This section locates the strain along [0001] under uniaxial stress at which the calculated transverse strain of Mg2TiGeO6 (R3) equals 0.18 %, within 0.02 %. All runs use rigid-ion Morse in LAMMPS. The accessible settings are restricted to -1, -0.5, +0.5 and +1 %.

At +1 %, the initial calculation yields −0.17 %. The value obtained so far is too low. It is known that a crystal that is stretched in one direction usually shrinks across it, so the search moves to +0.5 % and obtains −0.08 %. A linear estimate from the last two points places the target near −0.94 %. We run the closest setting, −1 %, and obtain 0.18 %. The result is close enough to the target of 0.18 %, so no further runs are needed.